We want the biaxial strain in the (100) plane at which MgTi2O5 (Cmcm) has a mean nearest-neighbour distance of 1.8852 Å, with a tolerance of 0.0007 Å. Each run is an r2SCAN calculation in VASP. For this question, the set of allowed settings is fixed: -2, -1, 0, +1 and +2 %.

Run 1 is at -1 % and gives 1.8874 Å. The next run uses -2 % and gives 1.8838 Å. This choice follows from two facts: the value so far is too high, and stretching a crystal usually moves its atoms apart. The target of 1.8852 Å lies between the results of -2 % and -1 %. These two settings are neighbours, so there is nothing left to try between them, and neither result is within the tolerance. The closer result belongs to -2 %, at 1.8838 Å. By linear interpolation, the target would be reached at about -1.6 %.